The task was to find a crystal with a longitudinal speed of sound of 9.7 km/s, within 0.1 km/s, among 9 crystals that contain gallium. Calculations used PET-MAD-S 1.6+D3(BJ) in UPET 0.3.1, one crystal after another. Each candidate had a volume per atom from previous calculations. These values are listed below.

```
candidate         volume per atom (Å³)
YAlGa3In3N8 (Pm)                13.443
AlGa3TlAs5 (R3m)                23.934
AlGa4As5 (R3m)                  22.470
AlGaIn2P4 (Pmm2)                22.591
Al4GaN5 (R3m)                   10.525
LiGaS2 (I-42d)                  19.584
AlGa4N5 (R3m)                   11.086
AlGa4P5 (R3m)                   19.988
AlGa4Sb5 (R3m)                  28.548
```

The choice followed earlier results for crystals that contain gallium. In these, the longitudinal speed of sound was mostly lower where the volume per atom was larger. The first candidate was YAlGa3In3N8. Its longitudinal speed of sound came out as 6.4 km/s. The value fell short, so we moved to a smaller volume per atom. Al4GaN5, at 10.525 Å³, gave 9.7 km/s. The target was met by Al4GaN5, at 9.7 km/s. That took two runs in all.